The maximum atomic spin moment of MgCo4Ge (P-6m2) as a function of pressure

The question for MgCo4Ge (P-6m2) is which pressure puts its maximum atomic spin moment at 1.14 μB, allowing 0.01 μB either way. We find out with LDA calculations in SIESTA 5.4.2. All structures used here had first been relaxed with PBE. Only the settings 0, 5, 10 and 15 GPa were available for the calculations.

Our first run is at 0 GPa, and it comes out at 1.21 μB.
With the first run at an extreme setting and its value too high, every remaining setting lies on one side of it. Of these, we take 10 GPa next, and it gives 1.10 μB.
A linear estimate from the last two runs puts the target near 6.4 GPa, so we run at 5 GPa, the closest setting available, and get 1.14 μB.
Since the result now agrees with the target within the tolerance, no further runs are needed.